The aim was to identify, among 8 crystals that contain indium, a crystal whose longitudinal speed of sound is 4.25 km/s to within 0.06 km/s, with each candidate calculated in turn by GFN1-xTB in tblite 0.8.0. The table below gives the known mean atomic mass for all candidates.

| candidate | structure | mean atomic mass (u) |
|---|---|---|
| AlIn3P4 | P-4m2 | 61.92 |
| AlGaIn3P5 | C222_1 | 59.60 |
| In4As3P | Pmm2 | 89.38 |
| AlGa3In2P6 | P3m1 | 54.30 |
| Ga3InP4 | P3m1 | 55.99 |
| GaInAs2 | P-4m2 | 83.60 |
| Al3In4P7 | R3m | 54.07 |
| In2AsP | R3m | 83.88 |

The choice among the candidates is guided by earlier results for crystals that contain indium, in which a higher mean atomic mass mostly came with a lower longitudinal speed of sound.

We began with AlGa3In2P6, whose longitudinal speed of sound comes out as 5.50 km/s. The value lies above the target, and the next candidate, GaInAs2, has a higher mean atomic mass of 83.60 u. It yields 3.91 km/s. As the result is too low, AlIn3P4 was taken next because of its lower mean atomic mass, 61.92 u, and it gives 5.04 km/s. The search therefore concludes without finding a suitable crystal. According to the guiding rule and the values obtained so far, the mean atomic mass of the wanted crystal should lie between 61.92 u and 83.60 u, but every untried candidate lies outside this window. The nearest value, 3.91 km/s, was found for GaInAs2.